This search looks for the biaxial strain in the (001) plane at which the maximum zone-centre phonon frequency without LO shift of B2SbAs (P-4m2) equals 629 cm⁻¹, to within 2 cm⁻¹. All runs are done with PBEsol in VASP. The available settings are 0, +1.2, +2.4 and +3.6 %, and no others can be run.

Starting at +2.4 %, the calculation gives 645 cm⁻¹. That is too high. One run does not show which way to go, so a second run is made at +1.2 %. It gives 659 cm⁻¹. A linear estimate from the last two runs points to about +3.8 %. The closest setting on offer is +3.6 %. It gives 630 cm⁻¹. That meets the target within the tolerance, so the search finishes with three runs.